Calculations with PBEsol in the unnamed plane-wave code were used to determine the strain along [100] under uniaxial stress at which VNi2 (Immm) attains a transverse strain of 0.304 %, within 0.060 %. Within this study, runs can be made at -2, -1, +1 and +2 % and at no other setting.

A first calculation at +2 % results in -0.669 %.

At this stage the result was too low. It is known that a crystal that is stretched in one direction usually shrinks across it, so -1 % was chosen next, giving 0.314 %. The result agrees with the target of 0.304 % within the tolerance, so the search stopped here.